**Search over strain along [0001] under uniaxial stress for a target elastic constant C12 in B2SbAs (R3m)**

Calculations with PBEsol in Quantum ESPRESSO 7.5 were run to find the strain along [0001] under uniaxial stress that brings the elastic constant C12 of B2SbAs (R3m) to 46.8 GPa, within 0.4 GPa. Runs are restricted to -3, -1.5, 0, +1.5 and +3 %, and no intermediate settings can be computed.

A first run at 0 % results in 51.3 GPa. With the value above the target and only one run so far, a second run at +1.5 % is needed. It yields 49.1 GPa. Drawing a straight line through the last two results puts the target near +3.1 %, so the next run is at +3 %. It gives 47.1 GPa. With this, the search is complete after three runs.